This entry tracks a search for the biaxial strain in the (001) plane that brings the density of Ni2SiGe (Pmc2_1) to 7.187 g/cm³, within 0.020 g/cm³, using MACE-MPA-0 calculations in MACE. Calculations are available only at the following settings: -2.4, -1.2, 0, +1.2 and +2.4 %.

Starting from 0 %, the first result is 7.037 g/cm³. The value so far is too low. Since stretching a crystal usually lowers its density, the next setting to try is -2.4 %, which gives 7.201 g/cm³. The search is finished: the result lies within the tolerance, reached in two runs. By interpolation between the runs, the value would equal 7.187 g/cm³ at roughly -2.20 %.